# Finding a match for a given Debye temperature in crystals of space group R-3

Search among 11 crystals of space group R-3 for a Debye temperature of 424.54 K, tolerance 10.00 K. Method: SevenNet-0 in SevenNet, one candidate per run.

The table lists the known mean atomic mass of each candidate.

| candidate | mean atomic mass (u) |
|---|---|
| La2SnPbO6 | 69.97 |
| Na8HfO6 | 30.56 |
| La2TiPbO6 | 62.89 |
| BePdF6 | 28.68 |
| MgGeO3 | 28.99 |
| La2HfPbO6 | 75.95 |
| CaMg3Te8 | 94.48 |
| SnPb6Te7 | 161.08 |
| La3LuO6 | 68.77 |
| SiSnPb2O6 | 65.72 |
| BaSbO3 | 61.42 |

Earlier results for crystals of space group R-3 show that a higher mean atomic mass mostly goes with a lower Debye temperature. This guides the choice.

Start: La3LuO6, with a Debye temperature of 323.23 K. Too low. We choose MgGeO3, with a lower mean atomic mass of 28.99 u. It gives 644.04 K. The last two results, on a straight line, point to a mean atomic mass of about 56.21 u. BaSbO3 (61.42 u) is nearest and gives 368.21 K. Too low. Next is a crystal with a lower mean atomic mass: Na8HfO6, at 30.56 u. It gives 374.72 K. Summary after four runs: the wanted crystal should have a mean atomic mass from 28.99 u to 30.56 u. This estimate comes from the results and the search rule. No remaining candidate fits the interval. The best result was 374.72 K, for Na8HfO6.